This memo records a search among 12 sheets that contain chlorine for an electron affinity of 3.0 eV within 0.1 eV, calculating one candidate at a time with PBE+D3(BJ) in VASP. Band gap for each candidate, from earlier calculations:

| candidate | form | band gap (eV) |
|---|---|---|
| LiBiBr2Cl2 | 5 layers | 2.623 |
| Bi2PICl2 | 2 layers | 1.077 |
| Ga2Te2ICl | 4 layers | 1.494 |
| LuYCl6 | 4 layers | 4.785 |
| CdGeCl6 | single layer | 2.606 |
| GaTeCl | 3 layers | 2.178 |
| Mg2Br3Cl | single layer | 4.916 |
| Mg2ZnCl6 | 2 layers | 4.882 |
| InAgCl4 | 2 layers | 1.936 |
| ZnCd3Cl8 | single layer | 3.987 |
| NbS2Cl2 | 2 layers | 1.496 |
| LiGaCl4 | 3 layers | 3.281 |

Earlier results for sheets that contain chlorine show that a larger band gap mostly goes with a smaller electron affinity. This guides the choice among sheets that contain chlorine. Candidate 1: GaTeCl. Result: 4.3 eV. Since the value exceeds the target, LuYCl6 is chosen next for its larger band gap of 4.785 eV. Result: 3.4 eV. To bring the value down, a crystal with a larger band gap is taken: Mg2Br3Cl, at 4.916 eV. Its result is 2.4 eV. To raise the value, a crystal with a smaller band gap is taken: Mg2ZnCl6, at 4.882 eV. Its result is 3.1 eV. This crystal meets the target of 3.0 eV within tolerance. The search ends after four runs.